**AgInTe2 (I-42d): setting the change in volume per atom by pressure**

The question is which pressure brings the change in volume per atom of AgInTe2 (I-42d) to −2.494 %, within 0.300 %. Calculations with HSE06 in VASP answer it. The available settings are 1, 2, 3 and 4 GPa. No others can be run.

At 2 GPa, the first result is −4.448 %. The value falls short of the target. One run cannot show which way to go. A second run at 4 GPa gives −7.869 %. A straight line through the last two results points to roughly 0.9 GPa. The next run uses 1 GPa, the nearest setting. It yields −2.366 %. This matches the target within the tolerance. The search ends here.